**Screening sheets that contain tin by work function**

Which of these 10 sheets that contain tin has a work function of 5.476 eV, give or take 0.030 eV? We work through them one by one with PBE runs in GPAW 26.7.0. Earlier calculations give the mean nearest-neighbour distance for all candidates, collected in this table.

| candidate | mean nearest-neighbour distance (Å) |
|---|---|
| TiW2SnSe4S4 | 2.487 |
| SnTe2 | 2.971 |
| Sn2Te2SeS | 2.750 |
| TaSnSe3S | 2.562 |
| V2SnS6 | 2.423 |
| TiSnS4 | 2.485 |
| WSnS4 | 2.455 |
| NbSnSe3S | 2.554 |
| ZrSnSe3S | 2.627 |
| ReSnSe2S2 | 2.478 |

Among sheets that contain tin, a larger mean nearest-neighbour distance mostly goes with a smaller work function in earlier results. We use that to guide the choice.

We started with SnTe2. Its work function comes out at 5.167 eV. That falls short. Trying a smaller mean nearest-neighbour distance with Sn2Te2SeS (2.750 Å) gives 5.176 eV. Too low, so we chose ZrSnSe3S, with a smaller mean nearest-neighbour distance of 2.627 Å. It gives 5.919 eV. Stopping the search for now, with the target of 5.476 eV not reached. Based on the rule behind the search and the results in hand, the crystal would need a mean nearest-neighbour distance in the range 2.627 Å to 2.750 Å, and none of the remaining candidates is in that range. The closest value came from Sn2Te2SeS: 5.176 eV.